Here the aim was a mean nearest-neighbour distance of 2.55 Å, within 0.04 Å, among 14 crystals that contain tin. Each candidate was calculated in turn at the MACE-MPA-0 level in MACE 0.3.16. The mean atomic mass of each candidate is already known and listed below.

| candidate | mean atomic mass (u) |
|---|---|
| Si2Sn3Pb3 (P3m1) | 129.2 |
| Sr2RuSnO6 (C2/m) | 49.1 |
| HfGeSn2O8 (Cmm2) | 51.4 |
| HfSnO4 (I4_1/a) | 60.2 |
| KLaSnBiO6 (F-43m) | 60.2 |
| NaTiSnBiO6 (R3) | 49.5 |
| ZrSnPb2O6 (P4/mmm) | 72.0 |
| Sn6As3I2Cl (C2/m) | 102.2 |
| SnPbB2O6 (R-3) | 44.4 |
| Ni4CuAgSn2 (R-3m) | 80.5 |
| Mn3Fe3Sn2N2 (P-4m2) | 59.8 |
| LiSn2SbO6 (R3) | 46.2 |
| Ag2SnCl6 (P4/mnc) | 60.8 |
| GeSnO4 (R-3m) | 42.6 |

In earlier results for crystals that contain tin, those with a higher mean atomic mass were mostly found to have a larger mean nearest-neighbour distance, and the candidates were selected accordingly.

1. The first candidate, ZrSnPb2O6, gives a mean nearest-neighbour distance of 2.24 Å.
2. With the value below the target, we turned to Sn6As3I2Cl, whose mean atomic mass is higher at 102.2 u, giving 3.02 Å.
3. Assuming a linear relation between the last two points, the target corresponds to a mean atomic mass of roughly 84.0 u. Among the candidates left, Ni4CuAgSn2 is closest at 80.5 u, and it yields 2.57 Å.

Accordingly, this is the crystal being sought, found after three runs.